Using PET-OMat-S in UPET, we look for the pressure at which Al4GeC2 (R3m) has a density of 3.80 g/cm³, give or take 0.02 g/cm³. Only the settings 0, 4, 8, 12 and 16 GPa can be used for runs.

The search begins with a run at 0 GPa, which gives 3.35 g/cm³. The current value is too low. Since pressure raises the density, the next setting has to lie on the side that corrects this, which is 4 GPa. It gives 3.49 g/cm³. The linear estimate from the last two runs is about 12.9 GPa, so the next run is at 12 GPa, the nearest available setting. It gives 3.72 g/cm³. A linear estimate based on the last two runs points to about 14.8 GPa. At 16 GPa, the closest setting available, we obtain 3.81 g/cm³. This meets the target within the tolerance, and the search is complete after four runs.